## Searching crystals that contain magnesium for a wanted value of band gap

The target was a band gap of 2.553 eV, with a tolerance of 0.200 eV, and the candidates were 12 crystals that contain magnesium. Each run used HSE03 in VASP and covered a single candidate. Before these calculations, the crystal structures had been relaxed with r2SCAN. We already had the mean atomic mass for all candidates, as shown in the table.

```
candidate      structure  mean atomic mass (u)
Mg2Ge2Te3Se2S         Cm                  76.7
SrMgC2O6          Pmc2_1                  23.2
MgBi2O6         P4_2/mnm                  59.8
MgHg4Te4Se           I-4                 141.6
Mg2ZnCdTeSO2          Pm                  52.3
Sr2MgSn2O7       P-42_1m                  45.7
MgBiSbO6          P4_2nm                  50.1
Mg2Zn3O5            Imm2                  32.5
Sr2MgGe2O7       P-42_1m                  38.1
MgSnN2              P3m1                  42.8
MgCo2O4             Pmmn                  29.5
Mg2Ge2Te3S3           Cm                  67.3
```

For crystals that contain magnesium, earlier results indicated that a higher mean atomic mass mostly went with a smaller band gap. We used this to choose among the candidates.

1. Starting with MgHg4Te4Se, we found a band gap of 0.338 eV.
2. The last value fell short of the target, so Mg2Ge2Te3Se2S, with its lower mean atomic mass of 76.7 u, was calculated next, giving 0.503 eV.
3. The value lay below the target, so the search moved to a lower mean atomic mass. For MgSnN2, with 42.8 u, the calculation gave 0.529 eV.
4. Since the value was below the target, the search moved to a lower mean atomic mass with SrMgC2O6, at 23.2 u, which gave 6.011 eV.
5. From the last two results, a linear estimate gave a mean atomic mass of about 35.6 u. Of those not yet calculated, Sr2MgGe2O7 was nearest at 38.1 u. It gave 5.197 eV.

After five runs, the search was stopped. The results gathered and the guiding rule placed the mean atomic mass of the wanted crystal between 38.1 u and 42.8 u, but no remaining candidate had a value there. Of the crystals computed, MgSnN2 came closest, with 0.529 eV.